This search looks among 9 crystals of the CdI2 type for one whose density is 8.8 g/cm³ within 0.2 g/cm³, calculating candidates one by one with LDA in Quantum ESPRESSO 7.5. The table below gives the known mean atomic mass of each candidate.

```
candidate  mean atomic mass (u)
ZrSe2                      83.1
Sc2C                       34.0
NbTe2                     116.0
VS2                        38.4
TaSe2                     113.0
IrS2                       85.4
NbSe2                      83.6
HfO2                       70.2
NbS2                       52.3
```

The choice of candidates was guided by earlier results for crystals of the CdI2 type, in which a higher mean atomic mass mostly came with a higher density.

The search starts with VS2, for which the density is 4.1 g/cm³. The value falls short of the target, so the next candidate has a higher mean atomic mass. This is TaSe2, with 113.0 u, and it gives 9.2 g/cm³. The value exceeds the target, so the next candidate has a lower mean atomic mass. This is IrS2, with 85.4 u, and it gives 8.7 g/cm³. Its value matches the target of 8.8 g/cm³ within the tolerance, so this crystal is the one the search was looking for.